**Tuning the lattice parameter b of TiTaSi4 (Amm2) by share of Si replaced by Ge**

At which share of Si replaced by Ge does the lattice parameter b of TiTaSi4 (Amm2) come to 3.531 Å? The answer is found by calculations with PBEsol in the unnamed plane-wave code. A deviation of up to 0.002 Å is accepted. The available settings are limited to 0, 5, 8.33 and 12.5 %.

Run one uses 5 %. It yields 3.536 Å.

The result lies above the target. The direction of change is not yet known. The next run, at 12.5 %, gives 3.549 Å.

Fitting a straight line to the last two runs gives an estimate of 2.1 %. The run is made at 0 %, the nearest available setting. The result is 3.528 Å.

No available setting meets the tolerance. The neighbouring settings 0 % and 5 % give results on either side of 3.531 Å. Of the two, 0 % comes closest, with 3.528 Å. Linear interpolation places the target near 1.9 %.